### Screening crystals that contain indium for a set value of mean nearest-neighbour distance

The goal is a crystal with a mean nearest-neighbour distance of 2.6457 Å, within 0.0200 Å, from among 15 crystals that contain indium. Each candidate is computed separately using PBEsol in Quantum ESPRESSO. For all candidates, the mean atomic mass is known in advance. The values are as follows.

| candidate | mean atomic mass (u) |
|---|---|
| AlGaIn2As4 (Pmm2) | 78.25 |
| Ga2InAsP2 (P3m1) | 65.19 |
| In4Sb3P (P3m1) | 106.94 |
| AlGaIn2As4 (Cm) | 78.25 |
| GaIn2SbN2 (P3m1) | 74.86 |
| InB2P3 (I-4m2) | 38.23 |
| InBP2 (R-3m) | 46.89 |
| InNiAu (P3m1) | 123.49 |
| Mn3In2Co3N2 (Pmmm) | 59.93 |
| Al2In3As5 (Imm2) | 77.30 |
| AlGa2InP3N (Cm) | 48.52 |
| Al4GaInAs6 (P3m1) | 61.83 |
| Al4GaInP6 (C222) | 39.86 |
| AlInO3 (R3m) | 37.96 |
| NaIn2CuTe2Se2 (C2) | 91.16 |

In earlier results for crystals that contain indium, the mean atomic mass and the mean nearest-neighbour distance mostly rise together: a higher mean atomic mass comes with a larger mean nearest-neighbour distance. The search uses this. The first candidate is AlGaIn2As4 (Cm). Its mean nearest-neighbour distance comes out as 2.4985 Å. This is too low, so a crystal with a higher mean atomic mass is next: In4Sb3P, with 106.94 u. It gives 2.7126 Å. A straight line through the two most recent points reaches the target at a mean atomic mass of roughly 97.98 u. The nearest candidate left is NaIn2CuTe2Se2, at 91.16 u, and its result is 2.5546 Å. The search ends without a match. From the results so far and the rule guiding the search, the wanted crystal should have a mean atomic mass between 91.16 u and 106.94 u. None of the untried candidates falls in that interval. The closest result was that of In4Sb3P, at 2.7126 Å.